**Which of the crystals that contain indium meets a set maximum zone-centre phonon frequency without LO shift**

The target was a maximum zone-centre phonon frequency without LO shift of 311.4 cm⁻¹, within 20.0 cm⁻¹, among 9 crystals that contain indium. Calculations used HSE06 in the unnamed code, one candidate at a time.

The candidates and their known mean atomic masses are listed below.

<table>
<tr><th>candidate</th><th>structure</th><th>mean atomic mass (u)</th></tr>
<tr><td>Y3InN</td><td>Pm-3m</td><td>79.11</td></tr>
<tr><td>InAg5</td><td>P-62m</td><td>109.03</td></tr>
<tr><td>AlGaInSb3</td><td>Cm</td><td>96.13</td></tr>
<tr><td>Sc3InN</td><td>Pm-3m</td><td>52.74</td></tr>
<tr><td>InPd5</td><td>P-62m</td><td>107.82</td></tr>
<tr><td>Er3InN</td><td>Pm-3m</td><td>126.12</td></tr>
<tr><td>AlGa4InN6</td><td>Cmmm</td><td>42.06</td></tr>
<tr><td>InSn</td><td>NiAs type</td><td>116.76</td></tr>
<tr><td>InNi3N</td><td>Pm-3m</td><td>60.98</td></tr>
</table>

Earlier results for crystals that contain indium showed that those with a higher mean atomic mass mostly had a lower maximum zone-centre phonon frequency without LO shift. This trend guided the choice of candidates.

Candidate 1, InSn, gave a maximum zone-centre phonon frequency without LO shift of 129.5 cm⁻¹. Below target, so the search moved to a lower mean atomic mass: AlGaInSb3 (96.13 u) gave 313.4 cm⁻¹. The match was found here, after two runs.